Question: at which strain along [100] under uniaxial stress does the density of HfTi3Si4 (Pm) reach 6.11 g/cm³, within 0.01 g/cm³? Answered with PBEsol calculations in VASP. Calculations can be done at -4.5, -3, -1.5 and 0 % only.

First run at -3 %: 6.07 g/cm³.

Current value: too low. It is known that stretching a crystal usually lowers its density. This points to -4.5 % as the next setting, and it gives 6.11 g/cm³.

That is near enough to 6.11 g/cm³, so the search ends after two runs.